The target is a band gap of 0.51 eV, within 0.08 eV. The candidates are 8 crystals of space group P1 that contain sulfur. Each is calculated in turn with LDA in Quantum ESPRESSO 7.5. Before these calculations, the structures had been relaxed with r2SCAN. We already know the mean atomic mass of every candidate. The table lists these values.

| candidate | mean atomic mass (u) |
|---|---|
| MgAg2HgAs2S6 | 65 |
| Cd4TeSe2S | 96 |
| Ag4SiGeS6 | 60 |
| WMoS3O | 65 |
| ZnCd2HgS4 | 77 |
| Li4SiGeS6 | 27 |
| Na4Mg2SeS3 | 32 |
| Cu4SiGeS6 | 46 |

We limit the rule to crystals of space group P1 that contain sulfur. For these, earlier results show that a higher mean atomic mass mostly means a smaller band gap. The next candidate is chosen accordingly. WMoS3O is calculated first. Its band gap is 0.00 eV. This is too low. So a crystal with a lower mean atomic mass comes next. That is Cu4SiGeS6, with a mean atomic mass of 46 u. It gives 0.45 eV. This crystal is the one we were looking for. The search ends.